## Finding the strain along [0001] under uniaxial stress that gives Mg2ZnO3 (P-3m1) the wanted band gap

Calculations with PBE0 in the unnamed code were used to determine the strain along [0001] under uniaxial stress for which Mg2ZnO3 (P-3m1) reaches a band gap of 5.562 eV, within 0.010 eV. The geometries used here come from earlier relaxations with PBE. Calculations are available only at -3.6, -2.4, -1.2 and 0 %, so the answer is limited to these settings.

The first run, at 0 %, gives 5.392 eV. With the first run at an extreme setting giving too low a value, there was only one way to go, and -2.4 % was run next, giving 5.556 eV. That is close enough to the target, 5.562 eV, and the search stops here after two runs.